Using VASP with HSE06, we calculate the minimum direct gap of 11 crystals of two elements, one at a time, until one reaches 7.051 eV within 0.200 eV. We used structures previously relaxed at the PBE level. The mean atomic mass is already known for each candidate and is listed below.

| candidate | mean atomic mass (u) |
|---|---|
| SnO2 (C2/c) | 50.24 |
| HfO2 (fluorite) | 70.16 |
| RuSe2 (Pnnm) | 86.34 |
| SiGe (Pmna) | 50.36 |
| OsS2 (Pa-3) | 84.78 |
| GeO2 (C222_1) | 34.88 |
| CdF2 (rutile) | 50.14 |
| YN (rock salt) | 51.46 |
| Cs2O (R-3m) | 93.94 |
| GaN (wurtzite) | 41.87 |
| AlN (rock salt) | 20.49 |

Since earlier results for crystals of two elements mostly pair a higher mean atomic mass with a smaller minimum direct gap, we choose candidates accordingly.

The first result, for HfO2, is 5.421 eV. Since the value falls short, we try YN, whose mean atomic mass is lower at 51.46 u. It gives 1.597 eV. Against expectation, YN moved the result away from the target. The mean atomic mass is clearly only part of the picture, and we continue. Since the value falls short, we try AlN, whose mean atomic mass is lower at 20.49 u. It gives 6.915 eV. The search ends here, since this crystal is the one that matches 7.051 eV.